The aim is to locate the biaxial strain in the (0001) plane for which the in-plane stress of Nb5P6 (P6_3/mcm) comes to -2.1 GPa within 0.3 GPa, using PET-MAD-S 1.6 in UPET. Runs are only possible at -1.5, -0.75, +0.75 and +1.5 %, so the answer has to come from one of those settings.

The first run, at +1.5 %, gives 2.9 GPa. Because more stretching needs more tensile stress, a result that is too high points toward -0.75 %. Running that setting gives -1.5 GPa. Since the value moved the right way but fell short, -1.5 % comes next and gives -3.0 GPa. No available setting hits the target. The neighbouring settings -1.5 % and -0.75 % bracket -2.1 GPa, yet both miss it by more than the tolerance, with -0.75 % coming closest at -1.5 GPa. Interpolating linearly between them puts the target at roughly -1.05 %.